At which share of C replaced by Si does the mean nearest-neighbour distance of C (diamond) come to 2.3367 Å, within 0.0400 Å? I settle this with PET-MAD-S 1.6 calculations in UPET. My calculations are restricted to the settings 0, 25, 50, 87.5 and 100 %, so I cannot evaluate any value in between.

I start at 25 %. The result is 1.6907 Å. This is too low. With only one run, I cannot tell which way to go, so I try 0 % next. It gives 1.5400 Å.

Since the last step moved away from the target, I turn to 50 %. The result is 1.8872 Å. The direction was right, but the step too short. At 100 %, further on, the result is 2.3577 Å. That meets the target of 2.3367 Å within the tolerance, and the search ends after four runs.